## The elastic constant C33 of crystals that contain titanium and the search for a target value

Among 9 crystals that contain titanium, we looked for an elastic constant C33 of 498 GPa, within 20 GPa. The elastic constant C33 was computed with MACE-MPA-0 in MACE for one candidate at a time.

Earlier calculations provide the volume per atom for all candidates. The table lists them.

| candidate | structure | volume per atom (Å³) |
|---|---|---|
| TiAl | P4/mmm | 16.1 |
| NaTi2BiO6 | P4mm | 13.6 |
| TiCu9Pt2 | P4/mmm | 13.0 |
| Ti4AlAsC2 | P-6m2 | 13.5 |
| TiAlPt2 | P4/mmm | 14.9 |
| Ti3Co7Mo3 | R3m | 12.9 |
| TiGaP | P-62m | 15.2 |
| TiMnCu2S4 | I-42m | 19.6 |
| TiVMo2N4 | P3m1 | 9.7 |

Among crystals that contain titanium, a larger volume per atom mostly goes with a lower elastic constant C33, according to earlier results. This trend guided the search.

For Ti4AlAsC2, the first candidate, the elastic constant C33 is 211 GPa.

The value is too low. The next candidate, TiVMo2N4, has a smaller volume per atom of 9.7 Å³ and gives 750 GPa.

The result exceeds the target. Ti3Co7Mo3, with its larger volume per atom of 12.9 Å³, gives 264 GPa.

The search ended without a match. From the results so far and the search rule, the wanted crystal should have a volume per atom between 9.7 Å³ and 12.9 Å³. None of the untried candidates lies in this range. The closest result was that of Ti3Co7Mo3, with 264 GPa.